### Screening crystals with the half-Heusler structure for a target minimum optical phonon frequency

Which of 17 crystals with the half-Heusler structure reaches a minimum optical phonon frequency of 299 cm⁻¹, within 5 cm⁻¹? Candidates are calculated one after another with PBE in GPAW. The candidates and their bulk moduli, from earlier calculations:

```
candidate  bulk modulus (GPa)
YPdBi                    78.6
GaCuSi                   85.5
NiPtSi                  187.2
LiMgBi                   33.9
HfNiGe                  145.1
VRuSi                   182.2
YRuBi                    89.9
YAlAu                    78.7
NiPdSi                  161.4
LiZnAs                   54.9
NaLiSe                   28.4
LiMgAl                   31.5
ZnAlAu                   92.1
TaNiSi                  187.4
NiMoSi                  178.4
VCoSi                   192.4
CoPdSi                  173.3
```

Earlier results for crystals with the half-Heusler structure show that those with a higher bulk modulus mostly have a higher minimum optical phonon frequency. This guides the choice of the next candidate.

1. First run: LiZnAs, giving 173 cm⁻¹.
2. To raise the value, VCoSi (bulk modulus 192.4 GPa, so higher) is tried: 297 cm⁻¹.

The result lies within the tolerance, so the search stops at this crystal.